The task is to find, among 12 films with (110) faces, one whose electron affinity equals 4.7 eV within 0.1 eV. Each candidate is calculated in turn with GPAW 26.7.0 at the LDA level. All crystal structures had first been relaxed with PBEsol before the values were calculated. Earlier calculations have given the band gap for every candidate. These values are collected below.

```
candidate          crystal structure                     film  band gap (eV)
InAlN2(110)                    I-42d                    5.0 Å            0.7
Na2Mg2SbAs(110)                 Pmma                    4.5 Å            1.0
MgWO4(110)                  I4_1/amd                    4.8 Å            3.4
GaCuSe2(110)                   I-42d                    4.0 Å            1.8
Li3Ag2I5(110)                      –  10 Å, Ag at the surface            1.6
CdSe(110)                zinc blende                    4.3 Å            1.8
ZnS(110)                 zinc blende                   11.4 Å            2.3
Hf3Sn3Se2S10(110)                  –   8 Å, Se at the surface            0.7
GaN(110)                 zinc blende                    6.4 Å            1.7
CuInS2(110)                    I-42d                    7.8 Å            0.7
K2HgO2(110)                   I4/mmm                    8.3 Å            2.2
TlI(110)                           –  15 Å, Tl at the surface            1.5
```

In earlier results for films with (110) faces, the band gap and the electron affinity mostly change in opposite directions: a larger band gap is accompanied by a smaller electron affinity. The choice of candidates follows this trend.

1. The search is begun with Na2Mg2SbAs(110), for which 3.0 eV is obtained.
2. As the value lies below the target, InAlN2(110) is selected, having a smaller band gap of 0.7 eV. It gives 4.7 eV.

The target, 4.7 eV, is met by this crystal, which is therefore the one sought.